This section determines the pressure for which TaNbW2 (F-43m) has a Fermi velocity of 7.380 ×10⁵ m/s, with a tolerance of 0.030 ×10⁵ m/s. The calculations were done with FLEUR at the WC level. All calculations used geometries relaxed beforehand with PBEsol. Calculations are available only at the following settings: 0, 3, 6 and 12 GPa.

A first calculation at 0 GPa yields 7.231 ×10⁵ m/s. Starting from an end setting gave a result that is too low. The search therefore proceeds in the one direction left open, to 6 GPa, where the result is 7.542 ×10⁵ m/s. A linear estimate from the last two points puts the target near 2.9 GPa. The run at 3 GPa, the closest available setting, gives 7.387 ×10⁵ m/s. This is within the tolerance, and the search ends.